# Finding the share of Br replaced by Cl at which AgBr (rock salt) reaches a set mean nearest-neighbour distance

The task is to find the share of Br replaced by Cl at which AgBr (rock salt) has a mean nearest-neighbour distance of 2.9332 Å, to within 0.0070 Å. I use GFN1-xTB in tblite 0.8.0 for the runs. Only the following settings can be used for a run: 0, 25, 50, 75 and 100 %.

At 50 %, the first calculation yields 2.8492 Å. That is too low, and one run does not tell me which way to go, so I make a second run at 25 %. It gives 2.8992 Å. The straight line through the last two results crosses the target at about 8 %. At the nearest setting, 0 %, I get 2.9292 Å. With that, the target is met and no further runs are needed.